# Share of Zn replaced by Cd as a handle on the volume per atom of ZnS (zinc blende)

The goal is a volume per atom of 21.568 Å³, within 0.300 Å³, for ZnS (zinc blende). The setting to adjust is the share of Zn replaced by Cd, and each run uses r2SCAN+D4 in the unnamed plane-wave code. The settings that can be run are 0, 25, 50, 75 and 100 %, and nothing in between.

The first run, at 0 %, gives 19.346 Å³. Since the starting setting was an extreme one and its result came out too low, the search can only move in one direction. Trying 25 % gives 20.686 Å³.

Drawing a straight line through the last two results gives an estimate of about 41 %. We run at 50 %, the nearest available setting, and get 22.062 Å³. No setting meets the tolerance. The target of 21.568 Å³ lies between the results for 25 % and 50 %, two neighbouring settings, but neither is close enough. The closer one is 50 %, with 22.062 Å³. A straight line between the two results reaches 21.568 Å³ at about 41 %.